**Screening crystals that contain cadmium for a crystal with a given formation energy**

This section identifies a crystal among 8 crystals that contain cadmium whose formation energy equals -2.22 eV/atom within 0.04 eV/atom. Each candidate is calculated in turn with PBE in VASP 6.6.1.

For each candidate, the mean nearest-neighbour distance is known from earlier calculations, as the following table shows.

| candidate | mean nearest-neighbour distance (Å) |
|---|---|
| MgZn2Cd3S6 (P3m1) | 2.437 |
| Mg3CdO4 (Cm) | 2.016 |
| Cd2Hg2SeS3 (Amm2) | 2.596 |
| CdHg3Te2Se2 (Cmm2) | 2.756 |
| CdS (P6_3mc) | 2.570 |
| Cs4CdHgTe2 (R-3m) | 3.947 |
| Cd2AuPtGe2 (R-3m) | 2.711 |
| Mg3CdS4 (Pm-3m) | 2.655 |

Among crystals that contain cadmium, earlier results indicate that the mean nearest-neighbour distance and the formation energy mostly rise together, with a larger mean nearest-neighbour distance pointing to a higher formation energy. This guides the search.

CdHg3Te2Se2 comes first, with a calculated formation energy of -0.26 eV/atom. Since the result is too high, the next candidate has a smaller mean nearest-neighbour distance. MgZn2Cd3S6 (2.437 Å) gives -0.80 eV/atom. The result lies above the target, which points to Mg3CdO4 with its smaller mean nearest-neighbour distance of 2.016 Å. It yields -2.22 eV/atom. With this result inside the tolerance, the search identifies this crystal and concludes after three runs.